## Tuning the density of ZrN (rock salt) by biaxial strain in the (110) plane

Target: density of ZrN (rock salt) equal to 6.71 g/cm³, tolerance 0.02 g/cm³. Variable: biaxial strain in the (110) plane. Method: vdW-DF. Program: SIESTA. Runs are available only at the following settings: 0, +1.5, +3 and +4.5 %.

Run 1, at 0 %: 6.97 g/cm³. As stretching a crystal usually lowers its density, a value that is too high indicates on which side to continue. The next run uses +3 % and yields 6.71 g/cm³. This meets the target within the tolerance, which concludes the search.